Finding the biaxial strain in the (001) plane that gives TiTaSn2O6 (Pmm2) the wanted mean nearest-neighbour distance

Using PBEsol in VASP, we look for the biaxial strain in the (001) plane at which the mean nearest-neighbour distance of TiTaSn2O6 (Pmm2) equals 2.040 Å to within 0.001 Å. Keep in mind that calculations are available only at -1, 0, +1 and +2 %, so the answer has to be one of these settings.

A first run at 0 % gives 2.031 Å. So far the result is too low. Recall that stretching a crystal usually moves its atoms apart. Following that, we try +2 % next and obtain 2.040 Å. This meets the target of 2.040 Å within the tolerance, so no further runs are needed.